For Si2Ge3Sn3 (P3m1), we look for the pressure that gives a lattice parameter c of 13.8634 Å within 0.0200 Å, using PBE calculations in GPAW. We restrict the calculations to the settings 0, 1.5, 3 and 6 GPa, since the setup admits no others.

We begin with a run at 0 GPa. It gives 14.1295 Å.

So far the value is too high. We know that pressure usually shortens the lattice parameters. The next run therefore uses 1.5 GPa and returns 14.0032 Å.

A straight line through the two latest runs points to about 3.2 GPa. The closest available setting, 3 GPa, returns 13.8652 Å.

The value falls within the tolerance. We stop the search.